Which of the crystals of space group Pmm2 has the wanted Fermi velocity

Among 11 crystals of space group Pmm2, one with a Fermi velocity of 3.5 ×10⁵ m/s is sought, within 0.3 ×10⁵ m/s. The Fermi velocity comes from LDA runs in Quantum ESPRESSO, one candidate after the other. Atomic positions and cells were first relaxed with PBE. The mean atomic mass of each candidate is already known:

| candidate | mean atomic mass (u) |
|---|---|
| CoNiCu2 | 61.2 |
| AlGaBiN | 79.9 |
| CdAg2Pb | 133.8 |
| TaSiSnC | 84.9 |
| Mn2CrCo | 55.2 |
| Ti2CN | 30.4 |
| InCdAg2 | 110.7 |
| RuWCN | 77.7 |
| TlCdAg2 | 133.1 |
| InBSbAs | 80.6 |
| Mn2CoNi | 56.9 |

Earlier results for crystals of space group Pmm2 suggest that a higher mean atomic mass usually comes with a higher Fermi velocity. The search uses this.

The search starts with Mn2CrCo, which gives 2.7 ×10⁵ m/s. Too low. Next comes CoNiCu2, with a higher mean atomic mass of 61.2 u. Result: 2.4 ×10⁵ m/s. The result for CoNiCu2 moved away from the target, against the rule of thumb. So the mean atomic mass is not all that counts. The search continues. Since the value is too low, RuWCN is tried next for its higher mean atomic mass of 77.7 u. It gives 3.0 ×10⁵ m/s. The last two results, joined by a straight line, reach the target at a mean atomic mass of about 91.5 u. Of those left, TaSiSnC (84.9 u) is closest. It gives 3.5 ×10⁵ m/s. The result lies within the tolerance, so this is the crystal being sought.